## Finding a crystal with a set density among crystals that contain sulfur

In this section I try to find which of 10 crystals that contain sulfur has a density of 3.886 g/cm³ to within 0.100 g/cm³, calculating the density of one candidate after another with rev-vdW-DF2 in VASP. The mean atomic mass of every candidate is already known and is listed in the table below.

| candidate | mean atomic mass (u) |
|---|---|
| WS2 (R3m) | 83 |
| CSO (R3m) | 20 |
| MoS2 (P6_3/mmc) | 53 |
| ZrS2 (CdI2 type) | 52 |
| GaS (P6_3/mmc) | 51 |
| HgS (zinc blende) | 116 |
| GeS (Pnma) | 52 |
| TaS2 (CdI2 type) | 82 |
| ZrS (rock salt) | 62 |
| GdS (rock salt) | 95 |

Earlier results for crystals that contain sulfur show that those with a higher mean atomic mass mostly also have a higher density, and this trend was used to guide the choice of candidates.

1. I started with TaS2, and its density comes out as 7.098 g/cm³.
2. The result is too high, which points to a lower mean atomic mass. The next candidate is therefore ZrS2, with a mean atomic mass of 52 u, and it gives 3.833 g/cm³.

Since this result lies within the tolerance, this crystal is the one being looked for, and the search was complete after two runs.